I sought the share of Br replaced by I at which the band gap of CsCdBr3 (cubic perovskite) reaches 0.155 eV within 0.030 eV, using r2SCAN calculations in VASP. Calculations can be carried out only at the following settings: 0, 33.3, 66.7, 83.3 and 100 %.

I started the search at 66.7 %, which gave 0.421 eV. With the result above the target and no direction yet known, I tried 100 % next, which gave 0.152 eV. The result agrees with the target within the tolerance, and the search was complete after two runs. Between the computed settings, 0.155 eV would be reached exactly at approximately 99.6 %.